Screening phosphorus-doped crystals that contain boron for a target substitution energy

The question is which of 8 phosphorus-doped crystals that contain boron has a substitution energy of -0.804 eV, to within 0.200 eV. Candidates are calculated one after the other with r2SCAN in the unnamed code.

For each candidate, earlier calculations provide the distance to the site's neighbours. They are summarised below.

```
candidate	crystal structure	defect	mean distance to neighbours (Å)
BC2N	P222_1	P-doped, −0.8% biaxial strain in the (010) plane, cell of 32 atoms	1.75
LaRh3B	Pm-3m	P-doped, cell of 40 atoms	2.24
BaGeB2O6	R-3	P-doped, cell of 40 atoms	1.88
AgBC4N4	P-43m	P-doped, cell of 40 atoms	1.54
MgB2	P6/mmm	P-doped, cell of 72 atoms	1.91
ThB2C	R-3m	P-doped, cell of 24 atoms	1.69
Co2B	I4/mcm	P-doped, cell of 24 atoms	2.20
YB4	P4/mbm	P-doped, cell of 40 atoms	1.89
```

In phosphorus-doped crystals that contain boron, the substitution energy and the distance to the site's neighbours have mostly varied in opposite directions in earlier results. The search relies on this tendency when choosing candidates.

The calculation begins with P-doped YB4 and yields 3.585 eV.

Since the result is too high, a candidate with a larger distance to the site's neighbours is chosen. P-doped LaRh3B has a distance to the site's neighbours of 2.24 Å and gives -0.766 eV.

It meets the target of -0.804 eV within the tolerance. The search ends after two runs.